## Finding a wanted formation energy among crystals of the CsCl type that contain silicon

One candidate at a time, PET-OMAD-S runs in UPET look for a crystal among 9 crystals of the CsCl type that contain silicon with a formation energy of -0.423 eV/atom, within 0.030 eV/atom.

Each candidate's mean nearest-neighbour distance, taken from earlier calculations:

```
candidate,mean nearest-neighbour distance (Å)
OsSi,2.541
SiPb,3.103
SiSn,2.985
WSi,2.626
RuSi,2.519
IrSi,2.575
PtSi,2.643
GaSi,2.761
PdSi,2.621
```

The choice is guided by earlier results for crystals of the CsCl type that contain silicon: a larger mean nearest-neighbour distance has mostly come with a higher formation energy. The first candidate, SiSn, gives 0.372 eV/atom. The result is too high. Next comes PdSi, whose mean nearest-neighbour distance is smaller (2.621 Å). It gives -0.352 eV/atom. From the last two results, a straight line points to a mean nearest-neighbour distance near 2.585 Å. IrSi is nearest among those left, with 2.575 Å, and gives -0.365 eV/atom. To come down, the next choice is OsSi, whose mean nearest-neighbour distance of 2.541 Å is smaller. It gives -0.407 eV/atom. The result meets the target of -0.423 eV/atom, which ends the search with this crystal.